Calculations with PBEsol in VASP serve to find the strain along [100] under uniaxial stress at which the minimum direct gap of BaZr3Pb2O9 (Amm2) equals 3.28 eV within 0.01 eV. Runs could be performed at 0, +1, +2 and +3 % and at no other settings.

A first calculation at 0 % gives 3.36 eV. The value from the first run, made at an extreme setting, exceeds the target. With the search thus confined to one side, +2 % follows and gives 3.28 eV. With this value inside the tolerance, no further runs are needed.